We searched for the strain along [100] under uniaxial stress that brings the volume per atom of Ta2NbVC4 (Pmm2) to 10.17 Å³ within 0.01 Å³, calculating each setting with LDA in GPAW 26.7.0. The available runs are restricted to -2.25, -1.5, -0.75 and 0 %, and intermediate settings were not computed.

Starting at 0 %, we obtain 10.28 Å³. It is known that stretching a crystal usually gives it more volume. As the value so far is too high, the search turned to -0.75 %, where the result was 10.24 Å³.

A straight line through the last two runs reaches the target at about -2.06 %. The nearest available setting is -2.25 %, which gives 10.17 Å³. This is within the tolerance, which ends the search after three runs.